Using VASP with PBE, we search for the share of Ge replaced by C at which the Debye temperature of SiGe (zinc blende) equals 1013.29 K within 70.00 K. The set of available settings is limited to 0, 25, 75 and 100 %.

We start at 75 %, which gives 778.06 K. Since the value is too low and one run cannot indicate the direction, we try 25 % next. This gives 512.17 K.

That moved the value away from the target. We therefore try the other side, at 100 %, and obtain 1147.89 K. Although 1013.29 K falls between the results for 75 % and 100 %, neither is close enough, and there is no setting between them to try. We therefore report 100 %, at 1147.89 K, as the closest. Interpolating linearly between the two suggests the target would be reached at about 91 %.